## Matching a required mean nearest-neighbour distance among crystals of space group P3m1

Goal: a mean nearest-neighbour distance of 1.892 Å, within 0.020 Å, among 12 crystals of space group P3m1. Candidates are run singly with SevenNet-l3i5 in SevenNet 0.13.0.

Known mean atomic mass for all candidates is listed below.

| candidate | mean atomic mass (u) |
|---|---|
| GaIn2As2P | 80.0 |
| Ni2RuMo3Si3 | 65.6 |
| Al5NiPt4 | 97.4 |
| In3BN4 | 51.4 |
| ZnCd2CuO4 | 52.2 |
| Al3NiAg | 49.5 |
| MgGeN2 | 31.2 |
| TaSi7Ge4C4 | 44.8 |
| Ti2NbAs2C | 58.4 |
| Zr4Ta3VC4N4 | 66.4 |
| Ni2AgSn2 | 92.5 |
| GaCuS2 | 49.3 |

For crystals of space group P3m1, earlier results link a higher mean atomic mass to a larger mean nearest-neighbour distance in most cases. This trend guides which candidate comes next.

First run: TaSi7Ge4C4, giving 2.136 Å. MgGeN2 follows, chosen for its lower mean atomic mass of 31.2 u. Result: 1.891 Å. This is close enough to 1.892 Å. The crystal sought has been found after two runs.